The search covers 11 crystals of space group R3. Target: a formation energy of -1.7167 eV/atom, tolerance 0.1000 eV/atom. Each candidate is calculated separately with PBEsol in GPAW 26.7.0.

The candidates and their known mean atomic mass values are as follows.

| candidate | mean atomic mass (u) |
|---|---|
| TiNi2SnO6 | 38.0 |
| WSi3Pb3O12 | 56.9 |
| TiCo2SnO6 | 38.0 |
| MgZnSi2O6 | 24.2 |
| Ta3MoS6 | 83.1 |
| Ag2WGeSe6 | 94.6 |
| Mn2BiSbO6 | 53.7 |
| Lu2ScAlO6 | 51.8 |
| HfTiFeNiO6 | 43.7 |
| Cr2FeCoO6 | 31.5 |
| Ru4Ge3C | 79.3 |

The choice of candidate follows a trend seen in earlier results for crystals of space group R3. There, a higher mean atomic mass mostly comes with a higher formation energy.

Candidate 1: Ru4Ge3C. Result: 0.0137 eV/atom. To bring the value down, a crystal with a lower mean atomic mass is taken: TiNi2SnO6, at 38.0 u. Its result is -1.6474 eV/atom. This crystal is the one sought. The search is complete.